Search over biaxial strain in the (0001) plane for a target mean nearest-neighbour distance in Mg4Zn3O7 (R-3m)

Our aim was to locate the biaxial strain in the (0001) plane at which Mg4Zn3O7 (R-3m) has a mean nearest-neighbour distance of 2.074 Å, allowing a deviation of 0.001 Å, and we did this through a series of rigid-ion Morse calculations in LAMMPS 22 Jul 2025. The set of settings we were able to run comprises -3, -2, -1 and 0 % and nothing else.

A first run at 0 % yielded 2.102 Å. The value obtained so far was too high, and since stretching a crystal usually moves its atoms apart, the search moved to −1 %, which gave 2.092 Å. The last two runs, joined by a straight line, point to about −2.8 %. At −3 %, the nearest setting we could use, the calculation gave 2.073 Å. Since this is within the tolerance, the search was complete.